Finding the biaxial strain in the (001) plane at which GeF2 (Pnma) reaches a wanted strain normal to the plane

We look for the biaxial strain in the (001) plane at which GeF2 (Pnma) has a strain normal to the plane of -1.166 % (to within 0.100 %), using PBE+D3(BJ) in GPAW. Runs can be performed at -1.5, -0.75, +0.75 and +1.5 %, but not at any intermediate setting.

The first calculation, at -1.5 %, yields 1.328 %. Because a crystal that is stretched in a plane usually gets thinner across it, a value that is too high points toward -0.75 %. That run gives 0.634 %. The last two runs suggest, on a straight line, a setting of about +1.20 %. We use +1.5 % and get -1.193 %. This matches the target of -1.166 % within the tolerance, so the search ends.